# Formation energy of SiGe3O8 (C2/m) as a function of share of Ge replaced by Sn

PBEsol calculations in the unnamed code locate the share of Ge replaced by Sn that gives SiGe3O8 (C2/m) a formation energy of -1.990 eV/atom, within 0.003 eV/atom. The setup permits calculations at 0, 33.3, 66.7 and 100 % and at no other settings.

A first calculation at 100 % returns -1.929 eV/atom.

The search opens at the extreme end of the range, and the result there is too high. That leaves settings on one side only. We run 66.7 % next and obtain -1.938 eV/atom.

That moves toward the target but falls short, so we continue to 0 % and get -1.992 eV/atom.

This is close enough to -1.990 eV/atom to meet the tolerance, so no further runs follow.

Between the calculated points, the value reaches exactly -1.990 eV/atom at roughly 2.5 %.

The table below gives the full sequence of runs, in the order in which we made them.

```
share replaced (%)  formation energy (eV/atom)
100                                     -1.929
66.7                                    -1.938
0                                       -1.992
```